**Setting the pressure to get the target mean nearest-neighbour distance for InBP2 (R3m)**

The question was what pressure brings the mean nearest-neighbour distance of InBP2 (R3m) to 2.1077 Å, give or take 0.0020 Å. I searched for the answer with PBEsol in Quantum ESPRESSO. Any run I do has to be at one of 0, 1.5, 3, 4.5 and 6 GPa, as no other settings are possible.

I began with 0 GPa, which gave 2.1173 Å.

The value so far was too high. Since pressure usually brings the atoms closer together, I knew which side to go to, and the next run at 1.5 GPa gave 2.1082 Å. This is close enough to 2.1077 Å, and the search ended with that run.